The question was which of 9 crystals that contain germanium had a maximum zone-centre phonon frequency without LO shift of 708.72 cm⁻¹, within 20.00 cm⁻¹. We calculated the maximum zone-centre phonon frequency without LO shift one candidate at a time, with PET-OMAD-S in UPET.

Each candidate came with a known mean atomic mass, shown below.

| candidate | structure | mean atomic mass (u) |
|---|---|---|
| GeSnSbCl | Amm2 | 87.1 |
| ZnGeN2 | R3m | 41.5 |
| MgGeN2 | R3m | 31.2 |
| ZrSi7Ge4C4 | P3m1 | 39.1 |
| MoGeC2 | P3m1 | 48.2 |
| ZnGeP2 | I-42d | 50.0 |
| Ti3NbSi2Ge2 | Pmmm | 54.7 |
| BaAlGeH | P3m1 | 59.5 |
| Ta2Nb2Si3Ge | Pm | 88.1 |

Among crystals that contain germanium, a higher mean atomic mass had mostly gone with a lower maximum zone-centre phonon frequency without LO shift in earlier results. We used this to choose. The search began with ZnGeN2, which gave 761.69 cm⁻¹. Above the target. A crystal with a higher mean atomic mass was needed. We took ZnGeP2 (50.0 u), which gave 385.01 cm⁻¹. That was too low. So a crystal with a lower mean atomic mass came next: MoGeC2, with 48.2 u. It gave 705.01 cm⁻¹. That result lay within the tolerance. This was the crystal looked for, found after three runs.